## Mean nearest-neighbour distance of Al2InSbAs2 (Imm2) as a function of strain along [010] under uniaxial stress

The task for Al2InSbAs2 (Imm2) is to find the strain along [010] under uniaxial stress that brings its mean nearest-neighbour distance to 2.5198 Å, within 0.0008 Å, using PET-OMAD-S calculations in UPET. Runs can be done at -0.8, 0, +0.8 and +1.6 % only.

First run at +0.8 %: 2.5294 Å. With the value too high and the fact that stretching a crystal usually moves its atoms apart, 0 % is the next setting to run. It yields 2.5245 Å. From the last two runs, a linear estimate gives roughly -0.77 %. The closest setting that can be run is -0.8 %, and it yields 2.5194 Å. This meets the tolerance. Search finished.